Among 11 crystals of two elements, one is sought whose Young's modulus is 187.73 GPa within 4.00 GPa. Calculations with MACE-MPA-0 in MACE are run on one candidate after another. For reference, the table below gives the volume per atom of the candidates, taken from earlier calculations.

| candidate | structure | volume per atom (Å³) |
|---|---|---|
| LaO | rock salt | 16.6 |
| Co2Ir | C2/m | 12.4 |
| SiGe | P3m1 | 21.7 |
| Cu2Mo | P6/mmm | 13.0 |
| Nb3Cd | Pm-3n | 18.5 |
| Pt3Si2 | Cmcm | 15.3 |
| LaN | rock salt | 18.6 |
| HgS | zinc blende | 27.1 |
| CuRu | R-3m | 13.2 |
| Y2O3 | C2/m | 14.1 |
| Cu3Ag | Cu3Au type | 13.6 |

The choice is guided by earlier results for crystals of two elements. There, crystals with a larger volume per atom mostly had a lower Young's modulus.

1. For Cu3Ag, the first candidate, the calculation gives 113.24 GPa.
2. The result is too low. We move to Co2Ir, whose volume per atom is smaller at 12.4 Å³, and get 340.77 GPa.
3. The linear estimate is a volume per atom of about 13.2 Å³. CuRu, whose volume per atom is 13.2 Å³, comes nearest and gives 208.87 GPa.

The search stops here without a match. Going by the results so far and the rule behind the search, the crystal we want should have a volume per atom between 13.2 Å³ and 13.6 Å³, but none of the untried candidates falls in that range. The closest result was for CuRu, at 208.87 GPa.